# Finding the shear strain between [110] and [001] that gives Ba2ZrNbO6 (P4/mmm) the wanted mean nearest-neighbour distance

Task: find the shear strain between [110] and [001] at which the mean nearest-neighbour distance of Ba2ZrNbO6 (P4/mmm) reaches 2.222 Å, within 0.001 Å. We answer this with PET-MAD-S 1.6 calculations in UPET 0.3.1. The available settings are 0, +2.25, +4.5 and +6.75 %. No other values can be used.

We start at 0 %. The result is 2.232 Å. The first run used the setting at one end of the range, and its value is too high. Only settings on one side are left. The next run uses +2.25 %. It gives 2.227 Å. From the last two runs, a straight line points to about +4.5 %. We use +4.5 %, the nearest available setting. The result is 2.222 Å. This lies within the tolerance. The search took three runs.

The following table gives each run from the steps above, in the order they were made.

```json
[
  {"strain (%)": 0, "mean nearest-neighbour distance (Å)": 2.232},
  {"strain (%)": 2.25, "mean nearest-neighbour distance (Å)": 2.227},
  {"strain (%)": 4.5, "mean nearest-neighbour distance (Å)": 2.222}
]
```